Searching point defects in crystals that contain nitrogen for a wanted change in volume per atom

Question: which of 10 point defects in crystals that contain nitrogen reaches a change in volume per atom of 12.49 %, to within 0.20 %? Candidates are run one after another with PET-MAD-S 1.6 in UPET. From earlier calculations, the candidates have the following values of distance to the site's neighbours:

```
candidate  crystal structure                                           defect  mean distance to neighbours (Å)
AlGaAsN                  R3m                       Sn-doped, cell of 28 atoms                             2.60
CuCSN                    R3m                       Se-doped, cell of 32 atoms                             1.82
TiTaNb2N4               P3m1  25% C, +1.5% biaxial strain in the (0001) plane                             2.15
AlW2N               P6_3/mmc                        C-doped, cell of 32 atoms                             2.17
Hf2TiCN2                P3m1                        F-doped, cell of 24 atoms                             2.37
PaN                rock salt                        Y-doped, cell of 54 atoms                             2.48
In3P2N                  P3m1                       Si-doped, cell of 24 atoms                             2.56
WMoN2               P6_3/mmc                       Sb-doped, cell of 32 atoms                             2.34
HfNbCN                   R3m                                         7.69% Zr                             2.29
ZrN                NiAs type                                            25% P                             2.62
```

In earlier results for point defects in crystals that contain nitrogen, the ones with a larger distance to the site's neighbours have mostly had a larger change in volume per atom too. We use this to pick the next candidate. A first calculation for TiTaNb2N4 with 25% C gives a change in volume per atom of −0.11 %. That is too low, so next comes a crystal with a larger distance to the site's neighbours: ZrN with 25% P, at 2.62 Å. It gives 12.44 %. ZrN with 25% P comes out at 12.44 %, close enough to 12.49 %. In all, the search needed two runs.